Goal: among 9 films that contain sulfur, one with a minimum direct gap of 0.581 eV, within 0.100 eV. Candidates run one by one with PBEsol in Quantum ESPRESSO. The table gives the mean nearest-neighbour distance of each candidate, taken from earlier calculations.

```
candidate          crystal structure    film  mean nearest-neighbour distance (Å)
Zn2BeS3(11-20)                  P3m1   7.3 Å                               2.1587
ZnBe3Se2S2(11-20)                R3m   3.6 Å                               2.0845
MgHg2Te2S(100)                  Imm2   8.9 Å                               2.6152
Pb2SeS(11-20)                   P3m1   6.3 Å                               2.6797
Cu2S(001)                   P4_32_12  10.4 Å                               2.2169
CdS2(001)                       Pa-3   9.4 Å                               2.2646
MgHg2SeS2(11-20)                P3m1   6.3 Å                               2.4760
MgS(001)                   rock salt  15.5 Å                               2.5602
ZnCd4Se2S3(100)                 Imm2   4.1 Å                               2.3998
```

For films that contain sulfur, earlier results link a larger mean nearest-neighbour distance mostly to a smaller minimum direct gap, which guides the next choice. Zn2BeS3(11-20) first: 2.995 eV. The result is too high, so MgS(001) follows, its mean nearest-neighbour distance larger at 2.5602 Å. Result 3.031 eV. Against the rule of thumb, MgS(001) lies further from the target. Mean nearest-neighbour distance is not the whole story. Continuing. To bring the result down, Pb2SeS(11-20) was tried, having a larger mean nearest-neighbour distance of 2.6797 Å. It gives 0.585 eV. That meets the target. The search ends with this crystal after three runs.